The task is to find, among 12 crystals that contain gold, one with a bulk modulus of 40.7 GPa ± 2.0 GPa. Candidates are calculated one after another with PET-OMat-S in UPET 0.3.1.

Before the search starts, the volume per atom of the candidates is already available from earlier calculations. The values are collected here.

```
candidate,structure,volume per atom (Å³)
GaIn2AuSb4,R3m,33.1
Zn2NiAuGe2,R3m,17.2
AgAu3Sn4,P2/m,24.0
ZnAu5,R32,17.5
RbAl6Au4,P-6m2,19.2
Mg6AuSb,Amm2,22.1
AuSnSb,P2_13,25.7
CoAuTe4,P2_1/c,24.4
AgAuSn2,P-6m2,24.0
Ce4CdCu2Au,Pmmm,22.5
CuAgAu3Sn3,P3m1,22.0
Au2GeSe3,Imm2,26.2
```

In earlier results for crystals that contain gold, those with a larger volume per atom mostly had a lower bulk modulus. This trend is used to decide which candidate to try next.

Candidate 1 is AgAuSn2, giving 61.5 GPa.

The value is too high, so the search turns to a larger volume per atom: Au2GeSe3, at 26.2 Å³, gives 54.0 GPa.

The result lies above the target, which points to a larger volume per atom. The next candidate is GaIn2AuSb4, with 33.1 Å³, and it gives 41.3 GPa.

This value satisfies the tolerance, and the search among the crystals stops with this one.